To identify which of 13 crystals that contain oxygen has a Debye temperature of 492 K, within 10 K, candidates are calculated singly with MACE-MPA-0 in MACE.

Each candidate is listed below with its mean atomic mass, which is already known.

| candidate | structure | mean atomic mass (u) |
|---|---|---|
| Na4PtO4 | I4/m | 39 |
| Hf2TiNbO8 | P-1 | 52 |
| CsYHf2O6 | P4/mmm | 67 |
| BaSrNb2O6 | P4/mmm | 51 |
| ScCrO3 | R32 | 29 |
| LiAgSb2O6 | R32 | 45 |
| La3MgO | Pm-3m | 91 |
| Zr6NbGeO16 | C2 | 40 |
| LiAg3Rh2O6 | C2/m | 53 |
| Sc2ZnO4 | R3m | 31 |
| Sn4SeSO6 | R3m | 57 |
| MgSc2HfO6 | R3 | 39 |
| Nb2BO | R-3m | 53 |

Earlier results for crystals that contain oxygen show that a higher mean atomic mass mostly comes with a lower Debye temperature. This trend guides the choice of candidates. Candidate 1 is ScCrO3, and the result is 666 K. The result is too high. The next candidate, Hf2TiNbO8, has a higher mean atomic mass (52 u) and gives 497 K. This matches the target within the tolerance, so this crystal is the one sought.